## Setting the volume per atom of KLiNb2Se4 (P-3m1) through the strain along [11-20] under uniaxial stress

The target is a volume per atom of 20.16 Å³ for KLiNb2Se4 (P-3m1), with a tolerance of 0.02 Å³. The strain along [11-20] under uniaxial stress is varied between runs, each calculated with PBEsol in GPAW 26.7.0. At settings other than 0, +1, +2 and +3 %, no runs could be done.

At 0 %, the first calculation yields 19.84 Å³. The current result is too low, and stretching a crystal usually gives it more volume. This fixes the side on which the next setting is chosen. At +2 % the calculation gives 20.05 Å³.

A straight line fitted through the two latest points meets the target near +3.0 %. The closest setting available, +3 %, yields 20.15 Å³. This result is close enough to the target of 20.16 Å³, so the search stops here, after three runs in total.